The goal is a volume per atom of 13.9 Å³ for HfPbO3 (Amm2), within 0.1 Å³. We vary the biaxial strain in the (100) plane and calculate with PBEsol in Quantum ESPRESSO 7.5. Calculations are available only at -1.2, 0, +1.2 and +2.4 %.

At 0 %, the result is 14.2 Å³.

Because stretching a crystal usually gives it more volume, a result that is too high points to -1.2 %. That setting gives 13.9 Å³.

The target is reached within the tolerance. In total, two runs were made.